We search 8 crystals that contain beryllium for one with a shear modulus of 83.83 GPa, within 2.00 GPa, and calculate the shear modulus with r2SCAN+rVV10 in the unnamed code for one candidate at a time.

Earlier calculations give the formation energy for each candidate, as the table lists.

```
candidate    structure  formation energy (eV/atom)
ZnBe3Te2SeS         Cm                      -0.687
Be3CdO4          I-42m                      -2.355
Be3HgO4          I-42m                      -2.083
CaBe3O4          I-42m                      -2.777
ZnBe3TeSe2S         Cm                      -0.811
MgBe3O4          I-42m                      -2.886
ZnBe3O4          I-42m                      -2.604
Be3CoO4          I-42m                      -2.445
```

The search relies on earlier results for crystals that contain beryllium, in which a higher formation energy mostly comes with a lower shear modulus. The first candidate is ZnBe3TeSe2S, and its shear modulus comes out at 45.83 GPa. The result is too low, so we move to a crystal with a lower formation energy: Be3HgO4, with -2.083 eV/atom. It gives 80.78 GPa. The linear estimate through the last two points is a formation energy of -2.194 eV/atom. The nearest candidate still open is Be3CdO4, with -2.355 eV/atom. The result is 83.44 GPa. This crystal is the one the search looks for, so it ends here.